# Matching a wanted maximum gap near the Fermi level among arsenic-doped crystals

One by one, 10 arsenic-doped crystals can be calculated with PBE+D3(BJ) in GPAW 26.7.0. The question is which of them has a maximum gap near the Fermi level of 0.60 eV, within 0.03 eV. Each candidate's change in volume per atom has been calculated before. The values are as follows.

```
candidate,crystal structure,defect,change in volume (%)
WMoSeS3,P3m1,"As-doped, cell of 36 atoms",-0.6
GaInSeS,R3m,"As-doped, cell of 28 atoms",-0.8
Ga2SeS,P3m1,"As-doped, cell of 48 atoms",0.2
Ga3InS4,P3m1,"As-doped, cell of 32 atoms",0.2
Bi2Sb2Se3S3,R3m,"As-doped, cell of 30 atoms",-1.2
WMo3TeSe7,Cm,"As-doped, cell of 24 atoms",-1.1
Sn2SeS3,P3m1,"As-doped, cell of 24 atoms",-2.0
GaAlP2,R3m,"As-doped, +4.5% biaxial strain in the (0001) plane, cell of 28 atoms",0.4
W2TeS3,P3m1,"As-doped, cell of 24 atoms",-0.1
Ga2TeSe,P3m1,"As-doped, cell of 32 atoms",-2.3
```

A pattern from earlier results for arsenic-doped crystals helps here: those whose change in volume per atom is larger mostly have a maximum gap near the Fermi level that is larger. Calculated first, As-doped Ga2TeSe yields a maximum gap near the Fermi level of 0.22 eV. The value falls short, which calls for a larger change in volume per atom. Next comes As-doped WMo3TeSe7, with -1.1 %, and it yields 0.37 eV. Since the result is too low, the search turns to As-doped W2TeS3, whose change in volume per atom is larger at -0.1 %. Its result is 0.27 eV. The result for As-doped W2TeS3 moved away from the target, against the rule of thumb, so change in volume per atom is not all that counts. The search continues. Since the result is too low, the search turns to As-doped GaAlP2, whose change in volume per atom is larger at 0.4 %. Its result is 0.96 eV. That is too high, so the next candidate should have a smaller change in volume per atom: As-doped Ga2SeS, at 0.2 %. It gives 0.60 eV. This crystal meets the target, and the search stops here.